### Screening crystals that contain nitrogen for a given density

We search 15 crystals that contain nitrogen for a density of 15.0 g/cm³, allowing 0.4 g/cm³. The density of each candidate is computed separately with TM in VASP. For every candidate, the mean atomic mass is known beforehand and given below.

| candidate | structure | mean atomic mass (u) |
|---|---|---|
| ZrHfTiN3 | Imm2 | 60 |
| WMoN2 | P-6m2 | 77 |
| InN | zinc blende | 64 |
| B2PN | P-4m2 | 17 |
| TaW2N3 | R32 | 98 |
| Y3MgN | Pm-3m | 61 |
| HfTa2NbN4 | Pmm2 | 86 |
| TaMoN2 | Pmma | 76 |
| Ti4CN | Cmmm | 36 |
| Al3AsN2 | I-4m2 | 31 |
| AlIn3As3N | P3m1 | 76 |
| ZrN | rock salt | 53 |
| ZrNbN2 | P4/mmm | 53 |
| InN | rock salt | 64 |
| TaN | WC type | 97 |

Among crystals that contain nitrogen, a higher mean atomic mass has mostly gone with a higher density in earlier results, and the search uses this as a guide.

We begin with InN (zinc blende), which gives 6.8 g/cm³.

Too low. The next choice is TaW2N3, whose mean atomic mass of 98 u is higher, and its result is 15.7 g/cm³.

From the last two results, a linear estimate points to a mean atomic mass of roughly 95 u. Among those left, TaN is closest with 97 u. It returns 15.0 g/cm³.

This crystal falls within the tolerance and is therefore the match. The search took three runs.